# Searching crystals of three elements for a chosen maximum zone-centre phonon frequency without LO shift

Here we look for a crystal with a maximum zone-centre phonon frequency without LO shift of 631.36 cm⁻¹, within 20.00 cm⁻¹, among 12 crystals of three elements. One candidate at a time is calculated with optB88-vdW using VASP. The mean atomic mass of each candidate is already known, as listed in the table below.

| candidate | structure | mean atomic mass (u) |
|---|---|---|
| Al3NiCu2 | P4/mmm | 44 |
| SnPbC2 | P-4m2 | 87 |
| AuPd2Sn | P4/mmm | 132 |
| GePbC2 | P-4m2 | 76 |
| Pb3SeS2 | P-3m1 | 127 |
| Al4PN3 | P-43m | 23 |
| Sr2AuAs | Heusler | 112 |
| GaAgO2 | R-3m | 52 |
| NaLuSe2 | R-3m | 89 |
| Tl2BrCl | P4/mmm | 131 |
| LiSnBi | half-Heusler | 112 |
| Ba2SnO4 | I4/mmm | 65 |

Among crystals of three elements, those with a higher mean atomic mass have mostly shown a lower maximum zone-centre phonon frequency without LO shift in earlier results. That rule guides the choice here.

First on the list is Ba2SnO4, which gives a maximum zone-centre phonon frequency without LO shift of 590.01 cm⁻¹. That falls short, so the next candidate is GaAgO2, with a lower mean atomic mass of 52 u. Its result is 639.27 cm⁻¹. This is the crystal we were looking for, so the search is finished.